Search over the thickness of a film with (110) faces for LiBO2 (I-42d), target minimum direct gap 5.712 eV, tolerance 0.020 eV. Method PW91, program GPAW. Geometries come from an earlier relaxation with PBE. Available settings for the runs: 4.5, 6, 7.4 and 8.9 Å. No other values can be run.

Starting at 4.5 Å, the result is 5.337 eV. The starting setting was the end of the available range, and its value was too low. The search can move in one direction only. Next: 7.4 Å, giving 5.646 eV.

The step was in the right direction but fell short. At 8.9 Å the result is 5.705 eV. The target was 5.712 eV, and this result is within tolerance. Done.

Each of the runs above appears in the following table, earliest first.

```
thickness (Å)  minimum direct gap (eV)
4.5                              5.337
7.4                              5.646
8.9                              5.705
```